## Screening crystals of space group P3m1 for a given longitudinal speed of sound

Among 10 crystals of space group P3m1, the search looks for a longitudinal speed of sound of 7.6 km/s, allowing 0.1 km/s. Each candidate is calculated separately with MACE-MPA-0 in MACE 0.3.16. Previous calculations provide the following volume per atom for the candidates.

| candidate | volume per atom (Å³) |
|---|---|
| TiNb2GeC4 | 13.14 |
| HfTiMo2CN3 | 10.66 |
| Si3Sn5 | 29.42 |
| TaCrMo2N4 | 9.97 |
| TaNb2CN2 | 11.18 |
| Hf3Ta3Al2C4 | 14.18 |
| TiVC | 11.93 |
| V2Ni6Si3Ge | 11.75 |
| CuRu | 13.14 |
| Zn6TeSe2S3 | 22.82 |

Earlier results for crystals of space group P3m1 show that those with a larger volume per atom mostly have a lower longitudinal speed of sound. This guides the choice of candidates.

Run 1: HfTiMo2CN3, with a longitudinal speed of sound of 7.0 km/s. Too low. A crystal with a smaller volume per atom is chosen, TaCrMo2N4 (9.97 Å³), and gives 7.6 km/s. The crystal meets the criterion, so no further candidate is needed. Total: two runs.